**Picking out one of the crystals of space group P3m1 by its minimum direct gap**

Our goal is a minimum direct gap of 3.4 eV, within 0.1 eV, among 11 crystals of space group P3m1. We compute the minimum direct gap of one candidate after another with PBEsol in GPAW 26.7.0.

From earlier calculations, each candidate has the following volume per atom:

| candidate | volume per atom (Å³) |
|---|---|
| Mg3Te2Se | 30.8 |
| MgZnCd4Te4Se2 | 30.5 |
| BeCd2TeSe2 | 26.0 |
| Zn2CdHgTe4 | 30.9 |
| Hf2Si3C5 | 12.5 |
| SiC3 | 8.1 |
| Zr2Si3C5 | 12.6 |
| Ti2Si3C5 | 11.4 |
| Be2Cd4Se3S3 | 22.5 |
| Na3LiS4 | 20.3 |
| Zn3Cd3Te5Se | 29.8 |

For crystals of space group P3m1, earlier results link a larger volume per atom to a smaller minimum direct gap in most cases. We let this steer the search.

Our first choice, Zn3Cd3Te5Se, yields 0.3 eV. Too low. A smaller volume per atom should help, so we try Ti2Si3C5 (11.4 Å³) and get 1.2 eV. The result falls short, so we pick SiC3, whose volume per atom is smaller at 8.1 Å³. We obtain 3.4 eV. With this crystal the search is complete after three runs, since it is the one we are looking for.